**Selecting one of the crystals that contain copper by its longitudinal speed of sound**

Which of 16 crystals that contain copper has a longitudinal speed of sound of 5.06 km/s, within 0.04 km/s? The longitudinal speed of sound is calculated for one candidate at a time with EAM in LAMMPS.

For each candidate, the volume per atom is already known from earlier calculations. The values follow.

| candidate | structure | volume per atom (Å³) |
|---|---|---|
| Ti2Cu2Ag | R3m | 15.653 |
| CoCu | P4/mmm | 11.427 |
| Co3Ni2Cu3 | P2/m | 11.309 |
| FeNiCuPd | Pmm2 | 12.505 |
| Co4NiCu | Cm | 11.215 |
| NiCu4 | C2/m | 11.724 |
| FeCu3 | Cu3Au type | 11.927 |
| Al3CuPt | P3m1 | 15.787 |
| Ti2CoCu | P4/nmm | 14.526 |
| CoCuAg | Imm2 | 13.680 |
| CoNi2Cu | R3m | 11.165 |
| CoCu2Ag | P4/mmm | 13.390 |
| Fe2Ni4CuPt | P2/m | 11.441 |
| CoCu3 | Pmmm | 11.653 |
| Co2NiCu2 | Immm | 11.338 |
| TiCuW | P4/nmm | 15.355 |

Among crystals that contain copper, those with a larger volume per atom mostly have a lower longitudinal speed of sound. Earlier results show this. The search uses it.

The first calculation, for NiCu4, gives 4.99 km/s.

The result lies below the target. Next is CoCu, with a smaller volume per atom of 11.427 Å³. It gives 5.07 km/s.

Its value meets the target of 5.06 km/s. This is the crystal that was looked for.